### Finding a crystal among crystals of space group R3m that has the wanted mean nearest-neighbour distance

To find a mean nearest-neighbour distance of 2.554 Å within 0.020 Å among 9 crystals of space group R3m, we calculated the candidates one at a time with MACE-MPA-0 in MACE.

For each candidate, the mean atomic mass is already available:

\begin{tabular}{lr}
\hline
candidate & mean atomic mass (u) \\
\hline
Si5Sn3 & 62.1 \\
TaAlSiC & 62.0 \\
GaInCuO4 & 44.6 \\
CrAuS2 & 78.3 \\
ZnSiBi2 & 127.9 \\
EuCO3 & 42.4 \\
MgGa3InCdO8 & 42.0 \\
LuAlO3 & 50.0 \\
Al5As4P & 46.6 \\
\hline
\end{tabular}

Earlier results for crystals of space group R3m show that those with a higher mean atomic mass mostly have a larger mean nearest-neighbour distance. This helps decide which candidate to try next.

The search begins with MgGa3InCdO8, at 2.041 Å.

Too low. We move to a higher mean atomic mass and try CrAuS2 (78.3 u), which gives 2.409 Å.

Since that is too low, we pick ZnSiBi2, whose mean atomic mass is higher at 127.9 u. Its result is 2.703 Å.

No match this time. For the target (2.554 Å), the results and the selection rule point to a mean atomic mass somewhere between 78.3 u and 127.9 u, and none of the candidates left to try lies there. Closest so far: CrAuS2, with 2.409 Å.